# Setting the biaxial strain in its plane to reach a chosen film height in BiSb3S6 (single layer)

This section looks at the film height of BiSb3S6 (single layer). We look for the biaxial strain in its plane where it equals 6.54 Å, within 0.01 Å. All runs use LDA in GPAW 26.7.0. Only the following settings are possible for the runs: -0.8, 0, +0.8 and +1.6 %.

The first run is at 0 %. It gives 6.48 Å. This is too low. One run does not show which way to go. So we make a second run at +1.6 %. It gives 6.38 Å.

A straight line through the last two runs reaches the target at about -0.96 %. The nearest setting we can use is -0.8 %. It gives 6.54 Å. This is within the tolerance, and the search is finished.